# Which of the crystals that contain hydrogen meets a band gap target

Question: which of 11 crystals that contain hydrogen has a band gap of 5.89 eV, within 0.20 eV? The band gap is calculated for one candidate at a time with PBE+D3(BJ) in CP2K 2026.2. Candidates and their volume per atom from prior calculations:

```
candidate            volume per atom (Å³)
NaAlH4 (I4_1/a)                     10.81
AuBiH4 (Cmmm)                       12.87
AuBiH4O4 (P2/m)                     11.72
NaH (rock salt)                     13.16
AlH3O3 (P2_12_12_1)                  6.67
Ba8As4H2O (I4/mmm)                  31.28
BaCaH4 (Pmn2_1)                     14.94
Ba5Ge3H (I4/mcm)                    33.70
RbH (rock salt)                     26.28
Mg5Ge3H (I4/mcm)                    17.90
AgBiH4O4 (P2/m)                     11.41
```

Among crystals that contain hydrogen, those with a larger volume per atom have mostly had a smaller band gap in earlier results. The choice follows this trend.

1. For BaCaH4, calculated first, the result is 2.42 eV.
2. Since the value is below the target, AlH3O3 follows, with its smaller volume per atom of 6.67 Å³. It gives 5.89 eV.

That matches the target within tolerance. The search ends with this crystal.